The task is to find, among 11 films that contain bromine, one with an electron affinity of 1.384 eV within 0.100 eV. Candidates are calculated one by one with r2SCAN in VASP.

The band gap of each candidate is known from earlier calculations and is listed below.

```
candidate          crystal structure    film  band gap (eV)
Cs2SeBr6(111)                  Fm-3m  12.3 Å            2.3
H4BrN(110)                     P-43m   8.4 Å            4.3
PbHBrO(100)                     Pnma   7.3 Å            3.3
KSn2AsBr2(11-20)               P-6m2   6.3 Å            0.3
CsGeBr2Cl(010)                    Cm   4.0 Å            3.9
CuBr(110)                zinc blende   6.1 Å            1.4
Na3BrCl2(110)                 I4/mmm   5.7 Å            5.6
KBrO3(11-20)                     R3m  11.8 Å            4.6
Cs2ScCoBr6(10-10)              P-3m1  13.1 Å            1.2
RbPb2AsBr2(11-20)              P-6m2   8.6 Å            1.0
Ca2BrN(11-20)                   R-3m   7.3 Å            1.5
```

Among films that contain bromine, a larger band gap has mostly gone with a smaller electron affinity in earlier results, and the search uses this as a guide.

The calculation for KBrO3(11-20) comes first and yields 2.213 eV. This is too high, so the next candidate has a larger band gap: Na3BrCl2(110), at 5.6 eV. It gives 1.356 eV. Its result meets the target of 1.384 eV within the tolerance, and the search among the crystals ends.